### Tuning the ionisation energy of GaP (zinc blende) by thickness of a film with (110) faces

At which thickness of a film with (110) faces does the ionisation energy of GaP (zinc blende) reach 5.32 eV, within 0.01 eV? This is determined by calculations with PBEsol in Quantum ESPRESSO 7.5. Only the settings 3.8, 5.8, 7.7 and 9.6 Å are available for calculation.

The first run is made at 7.7 Å. Result: 5.36 eV. Result too high. A second setting, 5.8 Å, is tested to fix the direction. It gives 5.39 eV. Moving the other way, to 9.6 Å, a value of 5.32 eV is obtained. This is within the tolerance, and the search ends.